Finding the biaxial strain in the (100) plane at which Na3AsS4 (P-42_1c) reaches a chosen band gap

The task in this exercise is to find the biaxial strain in the (100) plane that brings the band gap of Na3AsS4 (P-42_1c) to 1.45 eV, to within 0.01 eV, using PBE as implemented in GPAW 26.7.0. Calculations are available only at the following settings: -2.4, -1.2, 0, +1.2 and +2.4 %.

At +2.4 %, the first result is 1.54 eV. Here the first result is too high, and it came from an extreme setting. That leaves settings on one side only. Taking +1.2 % next, we obtain 1.51 eV.

Next, a straight line through the two latest points suggests about −1.2 %. The nearest available choice, −1.2 %, yields 1.44 eV. This is within the tolerance, so the search ends.